This search looks for the share of Cs replaced by K at which the lattice parameter a of Cs2TiAg2Te4 (P4_2/mcm) equals 6.3919 Å within 0.0080 Å. Each run is an r2SCAN calculation in VASP. Calculations can be run at 0, 25, 50, 75 and 100 %, but not at values in between or beyond these.

I start at 25 %, which gives 6.5228 Å. Since the result is too high and one point does not show the direction, I add a run at 75 %. It yields 6.4407 Å. Still short of the target, I go further in the same direction, to 100 %, which gives 6.3895 Å. With that, the target is met and no further runs are needed.